We have 9 crystals of three elements and want one with a maximum zone-centre phonon frequency without LO shift of 340 cm⁻¹, give or take 20 cm⁻¹. The maximum zone-centre phonon frequency without LO shift is calculated with r2SCAN, using VASP, for one crystal at a time.

For each candidate, the mean nearest-neighbour distance is known from previous calculations. We list these values first.

| candidate | mean nearest-neighbour distance (Å) |
|---|---|
| AlIn4As5 (I-4m2) | 2.592 |
| Ti2SiGe (C2/m) | 2.623 |
| GaCuS2 (P4/mmm) | 2.473 |
| Cu2CN2 (I4/mmm) | 1.587 |
| Sr2CaTe3 (P-3m1) | 3.284 |
| LuInN2 (I4_1/amd) | 2.320 |
| Pb2TeSe (P4mm) | 3.030 |
| BaIBr (half-Heusler) | 3.498 |
| VMoN2 (P-3m1) | 2.091 |

We can use what is known about crystals of three elements. In earlier results, those with a larger mean nearest-neighbour distance mostly had a lower maximum zone-centre phonon frequency without LO shift, and we choose the next candidate accordingly.

Our first calculation is for Sr2CaTe3, with a result of 199 cm⁻¹. The result is below the target, so the next candidate should have a smaller mean nearest-neighbour distance. We take Pb2TeSe, whose mean nearest-neighbour distance is 3.030 Å, and get 106 cm⁻¹. This is a reminder that mean nearest-neighbour distance is only a guide. The result for Pb2TeSe went the wrong way, and the search goes on. Since we are below the target, we move to a smaller mean nearest-neighbour distance. The candidate is Ti2SiGe (2.623 Å), and it gives 353 cm⁻¹. This result agrees with 340 cm⁻¹ within the tolerance, and the search ends with this crystal after three runs.